The question is which of 12 crystals of space group R-3 has a band gap equal to 5.9 eV to within 0.2 eV. Candidates are calculated one after another with r2SCAN, using GPAW. The crystal structures were relaxed beforehand with PBEsol. The mean atomic mass of each candidate is already known and is listed below.

| candidate | mean atomic mass (u) |
|---|---|
| Na3YCl6 | 37.06 |
| Rh3Se8 | 85.50 |
| Li8HfO6 | 22.00 |
| Sr2LaTaO6 | 59.11 |
| Na2WSnO6 | 44.45 |
| InCu6AuS4 | 68.44 |
| Rh3Te8 | 120.87 |
| Y2AlGaO6 | 37.05 |
| Sr2ScTaO6 | 49.71 |
| Sr2TaBiO6 | 66.12 |
| Ba2SrRuS6 | 65.57 |
| MgHfB2O6 | 32.04 |

For crystals of space group R-3, earlier results indicate that mean atomic mass and band gap mostly move in opposite directions: a higher mean atomic mass goes with a smaller band gap. This relation is used to select candidates.

The first candidate is Sr2LaTaO6. Its band gap is 4.2 eV.

Below target. Selecting a lower mean atomic mass: Na2WSnO6, mean atomic mass 44.45 u, result 3.4 eV.

Na2WSnO6 moves the result in the wrong direction. The rule based on mean atomic mass does not hold in this case, and the search is continued. To raise the result, Li8HfO6 is chosen, whose mean atomic mass is lower (22.00 u). Its value is 6.1 eV.

The search is complete: the crystal sought has been identified after three runs.